This section determines the pressure at which the lattice parameter c of RbLiMgF4 (P4/mmm) reaches 6.6246 Å, within 0.0200 Å. The answer is obtained from SevenNet-l3i5+D3(BJ) calculations in SevenNet. The available runs are restricted to the settings 0, 2, 4 and 8 GPa.

At 2 GPa, the first run yields 6.7526 Å. It is known that pressure usually shortens the lattice parameters. With the present value too high, the appropriate next setting is 8 GPa, and it gives 6.4079 Å. From the last two runs, a linear estimate puts the target at approximately 4.2 GPa. The next run is therefore at 4 GPa, the nearest setting available, and gives 6.6258 Å. The result agrees with the target of 6.6246 Å within the tolerance, so no further run is needed.